Elastic constant C33 across a set of crystals that contain barium

We search 14 crystals that contain barium for an elastic constant C33 of 58.35 GPa, within 5.00 GPa, calculating one candidate at a time with r2SCAN in the unnamed code.

The table below lists the formation energy of each candidate from earlier calculations.

| candidate | formation energy (eV/atom) |
|---|---|
| BaWO4 (I4_1/a) | −2.8761 |
| Ba2ZrSnO6 (P4/mmm) | −3.0410 |
| BaHgS2 (R-3m) | −1.3319 |
| BaInBO3F2 (P-62c) | −2.9326 |
| BaO2 (I4/mmm) | −2.0883 |
| Ba2SrF6 (P-3m1) | −4.1899 |
| BaHgO2 (R-3m) | −1.7780 |
| Ba3P (P6_3/mcm) | −0.7153 |
| BaAlGe (P-6m2) | −0.5736 |
| Ba2TiPbO6 (P4mm) | −2.6568 |
| Ba2Fe2Se2Cl2O (I4/mmm) | −1.7201 |
| BaHgSe2 (R-3m) | −1.2596 |
| BaSr3Sb2O (I4mm) | −1.8454 |
| BaSr2CaSb2O (I4mm) | −1.8056 |

Since earlier results for crystals that contain barium mostly pair a higher formation energy with a lower elastic constant C33, the candidates are chosen accordingly.

For the first candidate, BaWO4, the elastic constant C33 comes out as 85.59 GPa.

Being above the target, this calls for a higher formation energy. Ba2TiPbO6, at −2.6568 eV/atom, gives 165.64 GPa.

The result for Ba2TiPbO6 moved away from the target, against the rule of thumb, so the formation energy is not all that counts. The search continues. Being above the target, this calls for a higher formation energy. BaHgSe2, at −1.2596 eV/atom, gives 59.49 GPa.

This result lies within the tolerance, so this crystal is the one looked for.